We have 15 crystals that contain aluminium and want one with a minimum direct gap of 1.0 eV, within 0.1 eV. The minimum direct gap is calculated for one candidate at a time, with r2SCAN using VASP. These calculations start from structures that had been relaxed with PBEsol, not with the method used for the values themselves. We start from the mean atomic mass, which is known for all candidates. It is listed here:

```
candidate    structure  mean atomic mass (u)
Al3In2BN6           Cm                 33.79
LiAlGeO4           I-4                 24.36
YAl3Ga2N6         P3m1                 32.78
YAl2GaN4         P-42m                 33.58
ScAl2In2N5         R3m                 39.86
ZrAl2PbO6         Imm2                 44.84
BaZrAl2O6       P4/mmm                 37.85
AlSb              Pa-3                 74.37
Al2Ga3Sb4As       Imm2                 82.51
AlGaInAs3         Imm2                 72.72
Y2Al5N7           R-3m                 29.34
TaAlO4           P-4m2                 45.32
MgAlInO4           R3m                 32.87
YSc2Al2N5         R-3m                 30.28
ScAlIn4N6         P3m1                 51.27
```

For crystals that contain aluminium, a higher mean atomic mass has mostly gone together with a smaller minimum direct gap in earlier results. We use this to decide which candidate to try.

First we calculate ZrAl2PbO6 and obtain 3.6 eV. Too high. AlSb, with a higher mean atomic mass of 74.37 u, comes next. It yields 0.3 eV. Joining the last two results with a straight line points to a mean atomic mass near 68.11 u. The closest remaining candidate is AlGaInAs3, at 72.72 u, which yields 1.0 eV. For AlGaInAs3 we obtain 1.0 eV, which meets the target. In total the search needed three runs.